Target: a density of 10.34 g/cm³ for TaNb3Co8 (R3m), within 0.03 g/cm³. Variable: biaxial strain in the (0001) plane. Method: PET-OMat-S in UPET. The available settings are limited to -2, -1, 0, +1 and +2 %.

Run 1 at 0 % yields 10.19 g/cm³.

The result so far is too low, and stretching a crystal usually lowers its density. This points to -1 %, which gives 10.33 g/cm³. This is within tolerance. The search ends.